### Matching a desired elastic constant C13 among elemental crystals

Which of 8 elemental crystals has an elastic constant C13 of 53.2 GPa, within 1.0 GPa? To find out, the elastic constant C13 is calculated with PBE in SIESTA, one candidate at a time.

The table below gathers the volume per atom of each candidate, taken from earlier calculations.

| candidate | volume per atom (Å³) |
|---|---|
| Mg (hcp) | 22.8 |
| C (I4/mmm) | 6.1 |
| Ta (P6/mmm) | 18.7 |
| Ti (P6/mmm) | 17.2 |
| Cd (hcp) | 21.9 |
| Mg (P6_3/mmc) | 22.9 |
| Li (hcp) | 20.1 |
| Be (hcp) | 7.8 |

The choice is guided by a trend seen in earlier results for elemental crystals: those with a larger volume per atom mostly have a lower elastic constant C13.

First in line is Li, with a calculated elastic constant C13 of 4.0 GPa. Since the value is below the target, the search moves to a crystal with a smaller volume per atom, namely Be (7.8 Å³), which gives 23.6 GPa. The result falls short, which calls for a crystal with a smaller volume per atom. The choice falls on C, at 6.1 Å³, and the calculation gives 52.9 GPa. This result is close enough to the target of 53.2 GPa, which makes this crystal the one sought.